Finding the pressure that gives Ni2Ge (P6_3/mmc) a chosen mean nearest-neighbour distance

The goal is to find the pressure that gives Ni2Ge (P6_3/mmc) a mean nearest-neighbour distance of 2.3206 Å, within 0.0030 Å. Calculations with LDA in CP2K 2026.2 are used for this. Runs are possible only at the following settings: 0, 5, 10, 15 and 20 GPa.

A first run is made at 0 GPa. It gives 2.3379 Å.

So far the result is too high. Since pressure usually brings the atoms closer together, the next setting should be 5 GPa. The run with 5 GPa gives 2.3212 Å.

This is within the tolerance. The search is complete.